The search covers 13 crystals of four elements and looks for a density of 7.399 g/cm³ within 0.200 g/cm³. Each candidate is calculated in turn with PBE+D3(BJ) in VASP.

Known mean atomic mass for all candidates:

```
candidate            mean atomic mass (u)
AlIn4SbAs4 (I-4)                     90.8
Zr2Hf3Te4Se6 (P3m1)                 113.5
VSbP2I2 (P-6m2)                      81.4
CaPbPI (Pmm2)                       101.3
Re2TeSe2S (P-3m1)                   115.0
ZrHf2TiS8 (P2/m)                     62.7
GaB5Sb3N3 (C2)                       44.3
AlGaIn2Se6 (Cm)                      80.0
Hf2TeSe2S (P3m1)                    112.4
Hg2SnPbO5 (P3m1)                     89.7
TaMo3Se2S6 (P3m1)                    68.3
TiPd2Te4Se2 (P3m1)                  103.2
V2MoSiO10 (P-4)                      27.6
```

For crystals of four elements, the density is mostly higher where the mean atomic mass is higher, according to earlier results. The next candidate is chosen on this basis. The search starts with AlGaIn2Se6, whose density comes out as 4.983 g/cm³. This is too low, so the next candidate has a higher mean atomic mass: Zr2Hf3Te4Se6, with 113.5 u. It gives 7.259 g/cm³. This crystal is the one sought, and the search ends.